Looking through crystals of space group Pm-3m for the right formation energy

Using VASP 6.6.1 with PBEsol, I went through 11 crystals of space group Pm-3m one at a time to find one with a formation energy of -1.538 eV/atom, within 0.080 eV/atom.

Here is the mean nearest-neighbour distance for each candidate, taken from earlier calculations.

```
candidate  mean nearest-neighbour distance (Å)
Sr4Se3S                                 3.0753
GaFe3O                                  2.0422
CoNi3Cu8                                2.3374
Ca3SnSe4                                2.9496
Cs4HF3                                  3.0013
YPb3S4                                  2.9075
V4CN3                                   2.0432
Al4As3P                                 2.6002
NaLi3H4                                 2.1241
MnZn3O4                                 2.1537
Co3InN                                  2.0529
```

Guide for the choice: in earlier results for crystals of space group Pm-3m, those with a larger mean nearest-neighbour distance mostly have a lower formation energy.

First candidate: Sr4Se3S. Its formation energy comes out at -2.090 eV/atom.

That's too low, so next is a crystal with a smaller mean nearest-neighbour distance: Al4As3P, at 2.6002 Å. It gives -0.253 eV/atom.

The last two results, joined by a straight line, point to a mean nearest-neighbour distance of about 2.9325 Å. Among the candidates left, Ca3SnSe4 is nearest, with 2.9496 Å, and gives -1.649 eV/atom.

A straight line through the last two results puts the target at a mean nearest-neighbour distance of about 2.9218 Å. Among the remaining candidates, YPb3S4 comes nearest, at 2.9075 Å. It gives -0.844 eV/atom.

Nothing found after four runs. The goal was -1.538 eV/atom, and the results point to a mean nearest-neighbour distance somewhere between 2.9075 Å and 2.9496 Å. No candidate left to try sits in that range. The nearest value came from Ca3SnSe4, with -1.649 eV/atom.